### Volume per atom of ZnCdHgTe3 (P3m1) as a function of biaxial strain in the (0001) plane

We want to know the biaxial strain in the (0001) plane at which ZnCdHgTe3 (P3m1) has a volume per atom of 30.773 Å³, to within 0.070 Å³. The runs below were done with PBEsol in VASP. Results can be looked up for the settings -3.6, -2.4, -1.2 and 0 %, but not for any intermediate setting.

The first run, at 0 %, gives 32.208 Å³. Given that the value is too high and that stretching a crystal usually gives it more volume, the appropriate next setting is −1.2 %. It yields 31.733 Å³. A straight line through the two latest points meets the target at roughly −3.6 %, so the next run is at the nearest available setting, −3.6 %. It yields 30.797 Å³. With this result the target of 30.773 Å³ is met, and the search ends.